### Matching a target longitudinal speed of sound within a set of crystals of four elements

Which of 14 crystals of four elements has a longitudinal speed of sound of 3.72 km/s, within 0.10 km/s? To find out, we calculate the longitudinal speed of sound for one candidate after another with SevenNet-0 in SevenNet. For guidance, the table below gives the known mean atomic mass of each candidate.

```
candidate    structure  mean atomic mass (u)
Mg2Zn2CdO5        Imm2                 37.18
Al4Ni2RhRu        R-3m                 53.66
Cu2SnPbTe4         I-4                120.43
GaIn2As2P         P3m1                 80.03
Al2In2BiAs3        R3m                 89.67
LiSc2NbO6           Pm                 28.58
Ga6Sb2AsP3          Pm                 69.14
TiTaPb2O6        Fm-3m                 73.92
Ba3SrCa2O6       P-62m                 56.31
Cd4TeSeS2           P1                 90.04
GaIn2Cu3Se6      P-4m2                 80.32
La2TiBiO6           R3                 63.07
Ba2CoReO6        Fm-3m                 61.58
LaLuSc2O6        P-3m1                 49.98
```

The choice is guided by a pattern seen in earlier results for crystals of four elements: a higher mean atomic mass mostly comes with a lower longitudinal speed of sound.

The search begins with Ba2CoReO6, at 4.38 km/s. The target lies below this value. The next crystal should have a higher mean atomic mass, and TiTaPb2O6, at 73.92 u, is chosen. Its result is 5.41 km/s. With TiTaPb2O6 the value moved the wrong way, so factors other than the mean atomic mass must play a part. The search goes on. Because the result is too high, we choose Cu2SnPbTe4 next, whose mean atomic mass of 120.43 u is higher. Its value is 2.74 km/s. Below target. The next choice is Cd4TeSeS2, with a lower mean atomic mass of 90.04 u. Its result is 3.36 km/s. Below target. A candidate with a lower mean atomic mass is taken: GaIn2Cu3Se6, mean atomic mass = 80.32 u, giving 3.67 km/s. That matches the target of 3.72 km/s closely enough, and this crystal is the one the search was after.